To find a band gap of 1.92 eV, within 0.08 eV, among 15 films that contain scandium, we calculate the band gap of single candidates in turn, with PBE in Quantum ESPRESSO. The mean nearest-neighbour distance of each candidate is known from earlier calculations and is listed below.

```json
[
  {"candidate": "LaScAl2O6(100)", "crystal structure": "Imm2", "film": "8.0 Å", "mean nearest-neighbour distance (Å)": 1.96},
  {"candidate": "ScGaN2(11-20)", "crystal structure": "P3m1", "film": "6.8 Å", "mean nearest-neighbour distance (Å)": 1.94},
  {"candidate": "ScCd3(0001)", "crystal structure": "P6_3/mmc", "film": "7.4 Å", "mean nearest-neighbour distance (Å)": 3.09},
  {"candidate": "ScCu(110)", "crystal structure": "CsCl type", "film": "18.5 Å", "mean nearest-neighbour distance (Å)": 2.73},
  {"candidate": "Y2Sc2InN5(110)", "crystal structure": "I4/mmm", "film": "4.7 Å", "mean nearest-neighbour distance (Å)": 2.21},
  {"candidate": "Sc4In2AsN5(10-10)", "crystal structure": "–", "film": "11 Å, As at the surface", "mean nearest-neighbour distance (Å)": 2.24},
  {"candidate": "ScVC2(11-20)", "crystal structure": "R-3m", "film": "9.2 Å", "mean nearest-neighbour distance (Å)": 2.01},
  {"candidate": "ScNbB2(100)", "crystal structure": "Pmn2_1", "film": "4.7 Å", "mean nearest-neighbour distance (Å)": 2.05},
  {"candidate": "Sc2GaN3(10-10)", "crystal structure": "P-3m1", "film": "8.2 Å", "mean nearest-neighbour distance (Å)": 2.03},
  {"candidate": "Sc4InN5(001)", "crystal structure": "I4/m", "film": "4.5 Å", "mean nearest-neighbour distance (Å)": 2.17},
  {"candidate": "ScAlGaN3(11-20)", "crystal structure": "P3m1", "film": "4.6 Å", "mean nearest-neighbour distance (Å)": 1.98},
  {"candidate": "YScInN3(11-20)", "crystal structure": "P3m1", "film": "8.4 Å", "mean nearest-neighbour distance (Å)": 2.19},
  {"candidate": "Y2ScInN4(11-20)", "crystal structure": "R-3m", "film": "5.1 Å", "mean nearest-neighbour distance (Å)": 2.17},
  {"candidate": "ScInO3(11-20)", "crystal structure": "R3c", "film": "5.5 Å", "mean nearest-neighbour distance (Å)": 2.04},
  {"candidate": "ScSn2S3(001)", "crystal structure": "–", "film": "8 Å, Sn at the surface", "mean nearest-neighbour distance (Å)": 2.67}
]
```

Among films that contain scandium, a larger mean nearest-neighbour distance has mostly gone together with a smaller band gap in earlier results, and this guides our choice. The first candidate is Sc4InN5(001), and its band gap comes out as 1.50 eV. Too low, then, and so the next candidate should have a smaller mean nearest-neighbour distance. We take Sc2GaN3(10-10) (2.03 Å) and find 0.81 eV. The value for Sc2GaN3(10-10) lies further from the target, which the rule of thumb did not predict. So the mean nearest-neighbour distance is not all that matters, and we go on. We fall short of the target, so the next candidate is ScGaN2(11-20), with a smaller mean nearest-neighbour distance of 1.94 Å. Its result is 1.94 eV. The search is finished, since this crystal comes close enough to 1.92 eV. It took three runs.